## Exercise: finding a target minimum direct gap among crystals of three elements

Using VASP with PBEsol, we calculate the minimum direct gap of 15 crystals of three elements, one at a time, looking for a value of 4.24 eV within 0.10 eV. Earlier calculations give the formation energy of each candidate, as listed in the table below.

| candidate | structure | formation energy (eV/atom) |
|---|---|---|
| Mg4HgTe5 | I-4 | −0.679 |
| LaAlO3 | R-3 | −3.163 |
| Ga2InN3 | I4/mmm | 0.000 |
| Ca3PCl3 | Pm-3m | −2.060 |
| CdP2O6 | P-31m | −1.974 |
| HfTiS4 | Pmmn | −1.346 |
| Si2Ge3Sn | C222 | 0.054 |
| Na2CdSe2 | Ibam | −0.846 |
| RuSbS | P2_1/c | −0.531 |
| Na2ZnSe2 | Ibam | −0.909 |
| CsNaH2 | R-3m | −0.119 |
| CdPbO2 | P2_1/m | −0.955 |
| CaIn2Se4 | Aem2 | −0.850 |
| SrCa2Te3 | P-3m1 | −1.675 |
| AgAsF4 | Pmn2_1 | −1.587 |

For crystals of three elements, previous calculations suggest that as the formation energy rises, the minimum direct gap tends to fall. We choose the next candidate on that basis.

Our first candidate, Ga2InN3, gives 1.48 eV.

The value lies below the target, and the next choice is therefore Ca3PCl3, with a lower formation energy of −2.060 eV/atom. Its result is 1.66 eV.

The result is below the target, so we move to a crystal with a lower formation energy. We choose LaAlO3 (−3.163 eV/atom), which gives 4.20 eV.

The target of 4.24 eV is met within the tolerance, so this is the crystal we wanted.